# Finding a target band gap among crystals of two elements

You wanted to know which of the 14 crystals of two elements has a band gap of 2.792 eV, within 0.200 eV. Since the band gap has to be calculated for one candidate at a time, I ran them one after another with HSE06 in VASP. The crystal structures themselves had been relaxed beforehand with LDA.

The table below lists the mean atomic mass of each candidate, which was already known.

```
candidate             mean atomic mass (u)
AlSb (wurtzite)                       74.4
PbTe (rock salt)                     167.4
SiC (wurtzite)                        20.0
Na2Te (antifluorite)                  57.9
SiO2 (P4_12_12)                       20.0
V2O5 (Pmmn)                           26.0
In2O (Pn-3m)                          81.9
HfO2 (P4_2/mnm)                       70.2
HgSe (zinc blende)                   139.8
Rb2Te (P6_3/mmc)                      99.5
AlP (zinc blende)                     29.0
ScN (P6_3/mmc)                        29.5
Cu2O (Pn-3m)                          47.7
FeAs2 (Pnnm)                          68.6
```

For crystals of two elements, earlier results show the mean atomic mass and band gap mostly move in opposite directions: where the mean atomic mass is higher, the band gap is mostly smaller. That guided the choice. I started with SiO2, whose band gap came out at 7.633 eV. This was too high, which called for a higher mean atomic mass. I chose HgSe at 139.8 u, and the result was 0.000 eV. From a straight line through the last two results I estimated a mean atomic mass of about 96.0 u, and Rb2Te, at 99.5 u, was the closest one still untried. Its result was 2.542 eV. A linear estimate from the last two results gives a mean atomic mass of roughly 95.5 u, so I took In2O, the nearest of those left at 81.9 u, and got 0.000 eV. Contrary to the rule of thumb, In2O took the value further from the target, which shows that the mean atomic mass does not decide everything. The search went on nonetheless. To bring the value up, the next candidate needed a lower mean atomic mass, so I took V2O5 (26.0 u), which gave 2.849 eV. This is therefore the crystal the search was meant to find, reached after five runs.